Using Elk with LDA, we search for the biaxial strain in the (0001) plane at which the minimum direct gap of WSe2 (P6_3/mmc) equals 1.41 eV within 0.02 eV. The crystal structures had been relaxed with PBE+D3(BJ) before these calculations were carried out. The set of available settings is limited to 0, +1.2, +2.4 and +3.6 %.

The first run, at 0 %, gives 1.55 eV. At the extreme setting the value is too high. With no setting further out to try, the search has to continue on the opposite side, and +1.2 % is the next candidate. Its result is 1.40 eV.

As this falls within the tolerance, we stop the search, having made two runs in total. An interpolation between the runs suggests that the value would be exactly 1.41 eV at roughly +1.12 %.